The question is which of 9 crystals of space group R-3m has a formation energy of -0.517 eV/atom, within 0.070 eV/atom. I calculate the formation energy for one candidate at a time with r2SCAN in VASP.

I use the known mean atomic mass of each candidate, given in this table:

\begin{tabular}{lr}
\hline
candidate & mean atomic mass (u) \\
\hline
CaPbF4 & 53.9 \\
ZrMoN2 & 53.8 \\
Ru3W & 121.8 \\
BaPb3 & 189.7 \\
Li3Fe3PdO8 & 28.2 \\
CaZrN2 & 39.8 \\
HfNi3 & 88.6 \\
SrZnO2 & 46.2 \\
NaCuBr2 & 61.6 \\
\hline
\end{tabular}

I guide the choice by a trend seen in earlier results for crystals of space group R-3m: those with a higher mean atomic mass mostly have a higher formation energy.

I start with NaCuBr2. Its formation energy comes out as -1.065 eV/atom.

The last value is too low. I continue with HfNi3, whose mean atomic mass of 88.6 u is higher, and get -0.524 eV/atom.

With this crystal the target is met, and I end the search after two runs.